Finding the pressure that gives CsInO2 (P6_3/mmc) the wanted band gap

The task here is to find the pressure at which CsInO2 (P6_3/mmc) has a band gap of 4.116 eV, allowing 0.040 eV either way. The calculations use G0W0@PBE in VASP. The crystal structures used here had already been relaxed with PBEsol. The settings at which I am able to carry out runs are 0, 4, 8 and 16 GPa.

At 4 GPa the calculation gives 3.587 eV. This falls short of the target. To learn which way the value moves, I need a second run, and at 8 GPa I get 3.793 eV.

The linear estimate from the last two runs puts the target at about 14.3 GPa. The nearest setting I can use is 16 GPa, and there I get 4.130 eV. That is close enough to the target of 4.116 eV, and I stop after three runs.